To identify which of 10 crystals that contain copper reaches a formation energy of 0.173 eV/atom within 0.040 eV/atom, the formation energy is calculated candidate by candidate with PBEsol as implemented in VASP. Known values of the mean atomic mass for the candidates are collected in the following table.

| candidate | structure | mean atomic mass (u) |
|---|---|---|
| ZnCu2SiSe4 | I-42m | 67 |
| Cu2SnBi | Pmmn | 114 |
| YGa3Cu4O8 | C2/m | 43 |
| CuI | zinc blende | 95 |
| KVCu3S4 | P-43m | 45 |
| MgCu6O7 | C2/m | 37 |
| Mg2GaCuTe4 | I-42m | 87 |
| Al3Cu2 | C2/m | 42 |
| CuAgCl2 | P-4m2 | 61 |
| AlCu3Rh2O6 | C2/m | 43 |

Earlier results indicate that, within crystals that contain copper, the formation energy mostly rises with the mean atomic mass: those with a higher mean atomic mass have a higher formation energy. The search was directed on this basis. For CuAgCl2, the first crystal calculated, the formation energy comes out as -0.404 eV/atom. The value is too low, and CuI, having a higher mean atomic mass of 95 u, is therefore examined. It gives -0.287 eV/atom. The result lies below the target. Accordingly, Cu2SnBi, whose mean atomic mass of 114 u is higher, is calculated next and gives 0.163 eV/atom. The target of 0.173 eV/atom is reached within the tolerance, and the search was completed after three runs with this crystal.